The question is at which pressure the density of TaB2 (P6/mmm) comes to 12.35 g/cm³, within 0.02 g/cm³. It is settled by PBE calculations run in SIESTA. Calculations are available at 0, 2, 4 and 6 GPa and at no other settings.

Run one is at 2 GPa and gives 12.22 g/cm³. Pressure raises the density. With the current value too low, that points to 6 GPa, which gives 12.38 g/cm³.

Target bracketed by 2 GPa and 6 GPa. Next run at 4 GPa, between them: 12.30 g/cm³. Neither 4 GPa nor 6 GPa is within the tolerance, although 12.35 g/cm³ falls between their results and no available setting lies between them. Best: 6 GPa, 12.38 g/cm³. Interpolating linearly gives about 5.2 GPa.

Full run list, in order:

```
pressure (GPa)  density (g/cm³)
2                         12.22
6                         12.38
4                         12.30
```